The question here is at which share of Hg replaced by Zn the Young's modulus of HgTe (zinc blende) reaches 44.7 GPa, within 0.7 GPa. We answer it with Stillinger-Weber calculations in LAMMPS. The available settings are limited to 0, 25, 50, 75 and 100 %.

Our first try is at 100 %, which gives 53.0 GPa.

The first run already used a setting at one end of the range, and its result came out too high. That leaves only the settings on one side, so the next run uses 75 %, which gives 52.6 GPa.

Still short of the target, though closer. Going further, to 50 %, we obtain 44.7 GPa.

The result falls within the tolerance, so the search is finished after three runs.